## Selecting a crystal by band gap from among crystals that contain gallium

This workflow searches 10 crystals that contain gallium for a band gap of 2.61 eV, accepting results within 0.10 eV. Each candidate is calculated in turn with LDA in CP2K.

The mean nearest-neighbour distance of each candidate is known from earlier calculations and is listed below.

| candidate | mean nearest-neighbour distance (Å) |
|---|---|
| AlGa3TeSeS2 (P1) | 2.36 |
| GaTlS2 (P3m1) | 2.45 |
| Zn2GaPN4 (I-4) | 1.78 |
| AlGaO3 (R3) | 1.87 |
| GaGeSb3Te7 (P3m1) | 2.93 |
| GaIn2BN4 (Pm) | 1.80 |
| GaInCu2O4 (C2/m) | 1.89 |
| Al2GaInN4 (P-4m2) | 1.93 |
| YGa2 (P6/mmm) | 2.62 |
| GaInSbAs (Cm) | 2.56 |

The choice of candidate is guided by earlier results for crystals that contain gallium: in these, the mean nearest-neighbour distance and band gap mostly move in opposite directions, so a larger mean nearest-neighbour distance points to a smaller band gap. For the first candidate, GaInCu2O4, the result is 0.45 eV. The last result is short of the target, so the search moves to GaIn2BN4, which has a smaller mean nearest-neighbour distance (1.80 Å). It returns 0.81 eV. The result lies below the target. We therefore move to a smaller mean nearest-neighbour distance and try Zn2GaPN4 (1.78 Å), which gives 2.67 eV. With this result inside the tolerance, the crystal sought has been found.